**Finding the right pressure for the mean nearest-neighbour distance of Se2C (rutile)**

In this part we want to find the pressure at which the mean nearest-neighbour distance of Se2C (rutile) reaches 1.7045 Å, within 0.0005 Å. To answer this we ran calculations with optB88-vdW in VASP. Only the settings 0, 1.5, 3, 4.5 and 6 GPa were possible for the runs.

We started at 3 GPa and got 1.7035 Å. So far the value is too low. We know that pressure usually brings the atoms closer together, so the next step was 1.5 GPa, which gave 1.7059 Å. So the search ends without a match. The results for the neighbouring settings 1.5 GPa and 3 GPa bracket 1.7045 Å, but both are outside the tolerance. We report 3 GPa, which is closest with 1.7035 Å. A straight-line estimate between the two gives about 2.4 GPa.